**Searching crystals of space group I2_12_12_1 for a chosen lattice parameter b**

The task is to find which of 13 crystals of space group I2_12_12_1 comes to a lattice parameter b of 5.473 Å, allowing 0.030 Å. The candidates are calculated with PET-MAD-S 1.6 in UPET, one at a time. Before the search starts, the mean atomic mass of each candidate is known. The values are given below.

```
candidate	mean atomic mass (u)
GaCuAsBr	72.0
BeGeAsP	46.9
AlAgSeS	61.5
InCuAsCl	72.2
LiGaAsCl	46.8
ScAlGa2P4	41.9
CdSnAsP	84.3
HgSiSbAs	106.3
CdGeAsP	72.7
CdPbAsP	106.4
MgSiSbAs	62.3
AlCuSeS	50.4
SiGe2Sn	73.0
```

For crystals of space group I2_12_12_1, previous calculations suggest that a higher mean atomic mass usually goes together with a larger lattice parameter b. The search made use of this trend.

Starting with BeGeAsP, the lattice parameter b comes out as 5.307 Å. Since the result is below the target, a crystal with a higher mean atomic mass is chosen next. This is MgSiSbAs, whose mean atomic mass is 62.3 u, and it gives 6.216 Å. A straight line through the two latest results points to a mean atomic mass near 49.7 u. The remaining candidate closest to this is AlCuSeS (50.4 u). The calculation yields 5.468 Å. After three runs, AlCuSeS is found to meet the target, with 5.468 Å.